Take 12 crystals of space group P4/nmm. We look for a density of 5.6 g/cm³, with a tolerance of 0.2 g/cm³. We calculate one crystal after another with r2SCAN+SOC in the unnamed code.

Before any run, we have the mean atomic mass of each candidate. It is listed below.

| candidate | mean atomic mass (u) |
|---|---|
| Lu2BiP | 147.47 |
| Cu2Sn | 81.93 |
| NbAlC | 43.97 |
| TaSiP | 80.00 |
| TaSiSb | 110.27 |
| NbWC | 96.25 |
| NbSiC | 44.33 |
| YScSb | 85.21 |
| KCdSb | 91.09 |
| LaPdBiSb | 144.02 |
| WSiAs | 95.62 |
| AlCu2 | 51.36 |

Earlier results for crystals of space group P4/nmm show a trend. Those with a higher mean atomic mass mostly have a higher density. We use this to guide the choice.

Take NbWC first. It gives 12.2 g/cm³.

That is too high. So we want a crystal whose mean atomic mass is lower. We take NbSiC, with a mean atomic mass of 44.33 u. It gives 6.2 g/cm³.

The value is above the target. Next comes a crystal with a lower mean atomic mass: NbAlC, at 43.97 u. Its result is 5.6 g/cm³.

This meets 5.6 g/cm³ within the tolerance. So the search has found its crystal.